**Selection of crystals of space group R3m that contain phosphorus with a given density**

Which of 14 crystals of space group R3m that contain phosphorus has a density of 4.270 g/cm³, within 0.100 g/cm³? The density is calculated with GFN1-xTB in tblite, one candidate at a time. The table below gives the known mean atomic mass of every candidate.

\begin{tabular}{lr}
\hline
candidate & mean atomic mass (u) \\
\hline
Al7Sb2P5 & 41.9 \\
In7Sb2As4P & 98.4 \\
In7Sb2P5 & 85.9 \\
AlIn3P4 & 61.9 \\
Al2Ga2BP5 & 35.9 \\
Al7GaP8 & 31.6 \\
Ga5As3P2 & 63.5 \\
AlGa2InP4 & 50.6 \\
B2AsP & 31.9 \\
Al3InP4 & 40.0 \\
GaIn6As6P & 88.5 \\
GaIn2As2P5 & 60.4 \\
AlIn6P7 & 66.6 \\
In4SbP3 & 84.2 \\
\hline
\end{tabular}

Earlier results for crystals of space group R3m that contain phosphorus show that those with a higher mean atomic mass mostly have a higher density. This trend guides the choice of candidates. The first candidate is In7Sb2As4P, with a density of 5.522 g/cm³. The value is too high, so we turn to AlIn6P7, whose mean atomic mass is lower at 66.6 u. Its result is 4.291 g/cm³. This crystal satisfies the tolerance and is the one looked for, and the search concludes after two runs.